The task is to find the biaxial strain in the (001) plane giving MgS (rock salt) a minimum direct gap of 4.75 eV, to within 0.03 eV. Runs are done with HSE06@PBE in GPAW 26.7.0. The structures used here had been relaxed with PBE. Calculations can be run at -1.5, 0, +1.5 and +3 % and at no other settings.

We start at +3 % and obtain 4.32 eV. Since the first run, at an extreme setting, came out too low, settings on only one side are left. Next: 0 %, giving 4.74 eV. With 4.74 eV at 0 %, the target is met after two runs.